### Screening crystals of space group P3m1 that contain arsenic for a target minimum direct gap

The aim is to find, among 10 crystals of space group P3m1 that contain arsenic, a crystal whose minimum direct gap is 1.13 eV, to within 0.06 eV. Candidates are calculated one after the other using PBEsol+D3 in GPAW. The table below lists the mean nearest-neighbour distance of each candidate, taken from earlier calculations.

```
candidate  mean nearest-neighbour distance (Å)
Al3AsP2                                  2.373
Ga3AlAs4                                 2.448
Al2GaAs3                                 2.448
Al6AsP5                                  2.370
Al3Sb2As                                 2.549
Al3SbAs2                                 2.480
Ga3AsP2                                  2.375
Ga6AsP5                                  2.372
In2AsP                                   2.558
Al2AsP                                   2.392
```

In earlier results for crystals of space group P3m1 that contain arsenic, the ones with a larger mean nearest-neighbour distance mostly had a smaller minimum direct gap. This serves as a guide for the search.

1. The search starts with Al6AsP5, which gives 1.99 eV.
2. That is above the target. Next comes Al2GaAs3, with a larger mean nearest-neighbour distance of 2.448 Å, and it gives 1.17 eV.

That is close enough to 1.13 eV, which makes this the crystal the search was after.